### Search among crystals that contain zirconium for a given effective hole mass

Among 12 crystals that contain zirconium, one is sought whose effective hole mass lies within 0.070 mₑ of 0.407 mₑ. The effective hole mass is obtained candidate by candidate from r2SCAN calculations in the unnamed plane-wave code. Earlier calculations give the minimum direct gap of every candidate, as set out in the following table.

| candidate | minimum direct gap (eV) |
|---|---|
| Zr3HfSe8 (I-42m) | 1.05 |
| ZrMnIrGe (F-43m) | 0.83 |
| ZrGeO4 (Pmn2_1) | 2.66 |
| ZrHfSi2O8 (I-4m2) | 5.66 |
| ScZrTaO6 (P4_2nm) | 3.93 |
| ZrS2 (Pca2_1) | 1.46 |
| ZrHf2SnO8 (R3m) | 3.61 |
| ZrSi7C8 (Pm) | 2.16 |
| ZrIn2F6 (C2/m) | 3.33 |
| ZrGe2O6 (P-31m) | 4.31 |
| SrZrAg2S4 (Cmm2) | 1.07 |
| ZrSn2Pb3O9 (Pmm2) | 2.73 |

Earlier results for crystals that contain zirconium show that those with a larger minimum direct gap mostly have a larger effective hole mass. This guides the choice of candidate.

The search begins with ZrGe2O6, which gives 1.918 mₑ. The value lies above the target, so Zr3HfSe8, whose minimum direct gap of 1.05 eV is smaller, is calculated next, giving 0.393 mₑ. That result is within the tolerance, and this crystal is therefore the one sought.